Screening crystals of four elements by bulk modulus

Which of 12 crystals of four elements has a bulk modulus of 362.29 GPa, within 10.00 GPa? The bulk modulus is calculated for one candidate at a time with SevenNet-l3i5 in SevenNet.

The table lists the volume per atom of each candidate, taken from earlier calculations.

```
candidate,volume per atom (Å³)
MgZrAlRu (F-43m),17.317
Ba3Ti2SnO9 (Cmm2),13.845
YScInN3 (Imm2),13.188
HfGeSn2O8 (Pm),13.440
V2W3C2N3 (Pm),9.889
Co2NiRuSi8 (P4/mmm),13.464
TiNbSi3Ge (C2),14.887
HfGe2SnO8 (P2),10.990
Mg3ZnSe3S (P4/mmm),19.854
In7SbAs2P4 (Cm),28.646
TaVWC3 (P3m1),10.255
ZrTa2NbN4 (Cmmm),11.160
```

In earlier results on crystals of four elements, the bulk modulus was mostly lower for those with a larger volume per atom. This trend guides the choice.

The first candidate is HfGe2SnO8, with a bulk modulus of 191.55 GPa.

Since the value falls short of the target, we pick V2W3C2N3, with a smaller volume per atom of 9.889 Å³. Its result is 362.38 GPa.

With this result, the crystal fits the target of 362.29 GPa, and no further candidates are needed. The search took two runs.